Candidates: 12 crystals that contain cadmium. Target: a formation energy of -2.58 eV/atom, within 0.06 eV/atom. Method SevenNet-0+D3(BJ), code SevenNet 0.13.0, one candidate per run.

From earlier calculations, the volume per atom values are as follows.

| candidate | structure | volume per atom (Å³) |
|---|---|---|
| MgZnCd2O4 | P3m1 | 14.237 |
| MnCdS2 | R3m | 23.082 |
| MgCd2HgTe4 | Pm | 34.452 |
| Zn2CdHgTe2Se2 | Cmm2 | 28.559 |
| RbCdHCO3 | P-6m2 | 14.943 |
| CaMgCd2Cl8 | P2_1/m | 24.919 |
| HfCdO3 | R3c | 12.869 |
| KCdCO3F | P-6m2 | 14.178 |
| CaCdH4O4 | P2/m | 10.317 |
| HgCdTe2 | P3m1 | 35.055 |
| ZnBe2Cd3Te6 | P1 | 28.623 |
| Cd2PCl | P3m1 | 28.095 |

For crystals that contain cadmium, previous results link a larger volume per atom to a higher formation energy in most cases, which informs the next choice.

Run 1 is Cd2PCl. Its formation energy is -0.38 eV/atom. Since the value is above the target, a candidate with a smaller volume per atom follows: HfCdO3, at 12.869 Å³. Result: -2.62 eV/atom. The target value -2.58 eV/atom is met by this crystal, and the search stops.